Using SIESTA 5.4.2 with PBEsol, we searched for the biaxial strain in its plane that brought the mean nearest-neighbour distance of TaS2 (single layer) to 2.4664 Å, within a tolerance of 0.0009 Å. Only the settings 0, +0.75, +1.5 and +3 % were available for the calculations.

The starting point was 0 %, with a result of 2.4614 Å. The value obtained so far was too low. Since stretching a crystal usually moves its atoms apart, the search moved to +0.75 %, which gave 2.4659 Å. This met the target of 2.4664 Å within the tolerance, completing the search after two runs.